This search looks for a crystal with a phonon-limited electron mobility at 300 K of 347 cm²/(V s), within 30 cm²/(V s), among 13 crystals of space group P3m1. Each candidate in turn gets a PBEsol calculation in Quantum ESPRESSO 7.5. For the mobility, the bands were fitted to HSE06 in VASP, and the electron–phonon couplings come from a GGA in Quantum ESPRESSO.

The following table lists the effective electron mass for each candidate, taken from earlier calculations.

```
candidate  electron mass (mₑ)
Al3AsP2                   0.3
ZnBeTeSe                  0.1
B3SbAs2                   0.3
Sc2AlN3                   1.5
MgZnO2                    0.3
AlBPN                     0.4
MgCdSe2                   0.1
Zn2SeS                    0.1
ScAl2N3                   1.0
BaAlSiH                   0.3
YInN2                     0.1
YScAlN3                   0.3
Ga2InN3                   0.1
```

The search draws on earlier results for crystals of space group P3m1, which show that a larger effective electron mass mostly comes with a lower phonon-limited electron mobility at 300 K.

A calculation on ScAl2N3 opens the search and returns 63 cm²/(V s). This is too low, so the next candidate has a smaller effective electron mass: AlBPN, at 0.4 mₑ. It gives 349 cm²/(V s). The calculation for AlBPN returns 349 cm²/(V s), close enough to 347 cm²/(V s). The search takes two runs.